# A search by Young's modulus among crystals that contain oxygen

Target: a Young's modulus of 111.09 GPa, within 8.00 GPa. Candidates: 14 crystals that contain oxygen. Method: PBEsol in the unnamed plane-wave code, one calculation at a time. From earlier calculations, the formation energy is known for every candidate. It is listed below.

```
candidate	structure	formation energy (eV/atom)
Sc2SiSnO7	Cm	-2.831
Ba2ZrPbO6	P4/mmm	-2.568
Lu4S5O	C2	-2.232
LaScFeBiO6	R3	-2.395
ZnTe2O5	Pbcn	-1.159
BaNaTi2O6	P4/mmm	-2.749
Sr2ZrTiO6	P4/mmm	-3.273
NaBiO3	R3c	-1.154
SiGe2SnO8	C2	-1.870
SiGe3O8	C2	-1.946
Ba2Cu2O3	C2/m	-1.700
W2SO5	P4mm	-1.811
Ca2SiGeO6	Fm-3m	-2.622
Y2Hf2O7	C2/m	-3.514
```

Earlier results for crystals that contain oxygen show a trend. Those with a higher formation energy mostly have a lower Young's modulus. This guides the choice. The search begins with Ba2Cu2O3, whose Young's modulus is 48.19 GPa. The value falls short. The choice moves to a lower formation energy: Lu4S5O, at −2.232 eV/atom. It gives 82.25 GPa. Draw a straight line through the last two results. The target falls at a formation energy of roughly −2.682 eV/atom. Next: Ca2SiGeO6, with −2.622 eV/atom. It gives 347.49 GPa. A straight line through the last two results puts the target at a formation energy of about −2.274 eV/atom. Of the candidates left, LaScFeBiO6 comes nearest, at −2.395 eV/atom. It gives 149.13 GPa. Summary of the search. Expected range of the formation energy: −2.395 eV/atom to −2.232 eV/atom. Untried candidates in that range: none. Closest result: Lu4S5O, with 82.25 GPa. The search ends without finding the wanted crystal.